I looked among 8 crystals of space group P6_3mc for a lattice parameter a of 4.48 Å, within 0.04 Å. The lattice parameter a was calculated for one candidate after another, with revPBE in GPAW. The table below gives the known mean atomic mass of every candidate.

```
candidate  mean atomic mass (u)
ScAlAu                     89.6
ScAuGe                    104.9
ScGaAu                    103.9
Ga3As2P                    65.0
HfC                        95.3
ScAuC                      84.6
NaSnN                      51.9
SiC                        20.0
```

I relied on a trend seen in earlier results for crystals of space group P6_3mc: where the mean atomic mass is higher, the lattice parameter a is mostly larger as well. My first calculation was for NaSnN. The result is 3.38 Å. Too low, so I looked for a higher mean atomic mass and took ScGaAu (103.9 u). The result is 4.47 Å. This crystal meets the target of 4.48 Å, and I ended the search here.